The task is to find the biaxial strain in the (001) plane at which SnO2 (Pbcn) has a volume per atom of 12.667 Å³, give or take 0.020 Å³. We use CHGNet 0.3.0 in the chgnet package and try one setting after another. Only 0, +0.8, +1.6 and +2.4 % are available as settings for the runs, and any answer must be chosen from among them.

A first run at 0 % gives us 12.385 Å³. Because the current value is too low, we need to push it the other way. Here a basic physical fact helps: stretching a crystal usually gives it more volume. Following it, we choose +0.8 % and obtain 12.488 Å³. From a linear estimate based on the latest two runs, the target should be reached at about +2.19 %. We choose +2.4 % as the nearest setting and obtain 12.715 Å³. Because the target is somewhere between the values at +0.8 % and +2.4 %, the next step is +1.6 %, which yields 12.601 Å³. No setting hits the target 12.667 Å³ within the tolerance. It lies between the results for +1.6 % and +2.4 %, two neighbouring settings, and +2.4 % is the nearer of them, with 12.715 Å³. A straight line between those two results would meet the target at about +2.06 %.